This part of the data set records a search for the biaxial strain in the (001) plane that brings the Fermi velocity of Ti2AlGa (Pmmm) to 3.711 ×10⁵ m/s, to within 0.010 ×10⁵ m/s, using calculations with LAK in VASP. The calculations start from crystal structures that had previously been relaxed with PBE. Calculations in this data set can be run only at -2, -1, 0, +1 and +2 %, and no intermediate settings are available.

The search begins at -2 %, where the result is 3.983 ×10⁵ m/s. The search began at one end of the settings, where the result turned out too high. Only one direction was left open after that, and the following run, at -1 %, gave 3.948 ×10⁵ m/s.

Since the last change helped but did not go far enough, the next calculation is placed at +1 %, beyond the previous setting. It gives 3.778 ×10⁵ m/s. From a straight line through the previous two points, the target should lie at about +1.8 %. The run at +2 %, the closest setting available, returns 3.716 ×10⁵ m/s. As this lies within the tolerance of the target, the search ended at this point.